**Finding the strain along [0001] under uniaxial stress that gives TiTa3Co8 (P3m1) its wanted volume per atom**

For TiTa3Co8 (P3m1), we search for the strain along [0001] under uniaxial stress that brings the volume per atom to 11.984 Å³, within 0.009 Å³. Each run uses PBEsol in SIESTA. Only the settings -1.5, -0.75, 0, +0.75 and +1.5 % are available for a run, and the search stays within them.

We start at +0.75 % and obtain 12.111 Å³. So far the value is too high. We know that stretching a crystal usually gives it more volume. This points to −0.75 % as the next setting, and it yields 12.026 Å³. A straight line through the last two runs reaches the target at about −1.49 %. The nearest available setting is −1.5 %, and it gives 11.984 Å³. That is close enough to the target of 11.984 Å³, and the search ends here.

The next table sums up the runs in the order in which the text describes them.

| strain (%) | volume per atom (Å³) |
|---|---|
| 0.75 | 12.111 |
| −0.75 | 12.026 |
| −1.5 | 11.984 |